Search over pressure for a target density in WMoO6 (Amm2)

Our aim was to locate the pressure at which WMoO6 (Amm2) has a density of 5.45 g/cm³, allowing a deviation of 0.01 g/cm³, and we did this through a series of vdW-DF2 calculations in SIESTA. Only the settings 0, 1.5, 3, 4.5 and 6 GPa were available for runs, and no values between them have been computed.

The search opened with a run at 0 GPa, which gave 5.21 g/cm³. Since pressure raises the density, and the value found so far was too low, the search shifted to 1.5 GPa, where the result was 5.28 g/cm³. A straight line through the last two runs reaches the target at about 5.1 GPa. The nearest available setting is 4.5 GPa, and the run there gave 5.40 g/cm³. The last two runs, joined by a straight line, point to about 5.7 GPa. At 6 GPa, the nearest setting we could use, the calculation gave 5.45 g/cm³. The result matches the target of 5.45 g/cm³ within the tolerance, and with four runs made the search was finished.